## Finding the share of Hf replaced by Zr that gives HfSi2 (Cmcm) the wanted Debye temperature

Which share of Hf replaced by Zr gives HfSi2 (Cmcm) a Debye temperature of 460.3 K, within 6.0 K? Calculations with r2SCAN in the unnamed plane-wave code settle this. We pick the answer from 0, 25, 50, 75 and 100 %, because those are the only settings we can run.

Our first run uses 100 % and returns 579.5 K. We begin at the edge of the range and get a value that is too high. This leaves one direction open, so we continue with 50 % and obtain 507.9 K. A straight line through the last two points meets the target at roughly 17 %. At 25 %, the nearest setting, we get 480.4 K. From the last two runs, a linear estimate gives about 7 %. The nearest setting we can use is 0 %, and it gives 456.3 K. The result falls within the tolerance, and we stop after four runs.